Candidates for a given mean nearest-neighbour distance among crystals of space group Pmmm

The question addressed is which of 10 crystals of space group Pmmm has a mean nearest-neighbour distance of 2.61 Å, within 0.04 Å. The mean nearest-neighbour distance is calculated one candidate at a time with r2SCAN in VASP.

The table below lists the known mean atomic mass of each candidate.

| candidate | mean atomic mass (u) |
|---|---|
| AlNiAgPt | 97.16 |
| WSi2GeO8 | 36.72 |
| Cr3AlB4 | 28.28 |
| Ta2AlCu | 113.11 |
| MgHg3O4 | 86.26 |
| ZrHf3Se8 | 104.87 |
| Hf4AlGaPt2 | 150.10 |
| TiPtSi2 | 74.78 |
| W2MoTeO12 | 48.95 |
| TaNbO4 | 56.31 |

Earlier results for crystals of space group Pmmm show that those with a higher mean atomic mass mostly have a larger mean nearest-neighbour distance. This trend is used to guide the choice of candidates. A first calculation was made for TaNbO4, giving 2.01 Å. The value is too low. The search moves to a higher mean atomic mass. For Ta2AlCu, with 113.11 u, the result is 2.76 Å. From a straight line through the last two points, the target is expected at a mean atomic mass of about 101.75 u. The run was made for ZrHf3Se8, whose mean atomic mass of 104.87 u is closest, giving 2.79 Å. With ZrHf3Se8, the result moved in the wrong direction, contrary to the rule of thumb. The mean atomic mass alone is evidently not decisive, and the search was carried on. Since the result was too high, MgHg3O4 was chosen next for its lower mean atomic mass of 86.26 u. A value of 2.21 Å was obtained. A straight line through the last two results puts the target at a mean atomic mass of about 99.09 u. Of the remaining candidates, AlNiAgPt comes nearest (97.16 u), and it gave 2.64 Å. This crystal is therefore taken to be the one sought, and the search is concluded after five runs.